Volume per atom as a criterion for choosing among crystals of three elements

Among 11 crystals of three elements, one is sought whose volume per atom equals 20.954 Å³ to within 0.600 Å³. Candidates are calculated in turn with PBEsol+SOC, using VASP. Each candidate is listed below with its mean atomic mass, a quantity already known:

```
candidate	structure	mean atomic mass (u)
LiIn2Ru	Heusler	84.4
ScPdSb	half-Heusler	91.0
SnPbSe2	R-3m	121.0
ScNiSb	half-Heusler	75.1
YIr2Si2	I4/mmm	105.9
SnPbTe2	R-3m	145.3
Al2SbAs	P-4m2	62.7
NbWC2	P-6m2	75.2
AlAgO2	P6_3/mmc	41.7
ZrHfN2	P4/mmm	74.4
ScPtSb	half-Heusler	120.6
```

Among crystals of three elements, a higher mean atomic mass has generally gone together with a larger volume per atom in earlier results, and the search makes use of this. For ScNiSb, the first candidate, the calculation yields 18.332 Å³. As the result falls short of the target, the next candidate should have a higher mean atomic mass. LiIn2Ru, with 84.4 u, gives 16.609 Å³. The result for LiIn2Ru moved away from the target, contrary to the rule of thumb. The mean atomic mass is therefore not the only factor, and the search continues. A higher mean atomic mass is called for, as the last value was too low. For YIr2Si2, with a mean atomic mass of 105.9 u, the calculation gives 16.173 Å³. Against the expected tendency, YIr2Si2 lies further from the target. Evidently the mean atomic mass does not determine the result alone. The search proceeds. Since the value is too low, SnPbSe2 is calculated next, its mean atomic mass (121.0 u) being higher. The result is 27.183 Å³. According to a linear estimate, a mean atomic mass of approximately 112.5 u should meet the target. The nearest of the remaining crystals is ScPtSb, whose mean atomic mass is 120.6 u, and the calculation gives 20.936 Å³. Since this result is within the tolerance, the crystal in question is the one looked for.